We want to find the biaxial strain in the (010) plane at which MgZnO2 (Cm) has a mean nearest-neighbour distance of 1.9898 Å, within 0.0006 Å. The runs are done with SevenNet-0 in SevenNet. Keep in mind that calculations are available only at -1, -0.5, 0, +0.5 and +1 %, so the answer has to be one of these settings.

We start at 0 % and obtain 1.9922 Å. So far the result is too high. Recall that stretching a crystal usually moves its atoms apart. Following that, we try -1 % next and obtain 1.9869 Å. A linear estimate from the last two points puts the target near -0.45 %. We take the closest setting, -0.5 %, and obtain 1.9895 Å. That is close enough to the target of 1.9898 Å, and the search ends after three runs.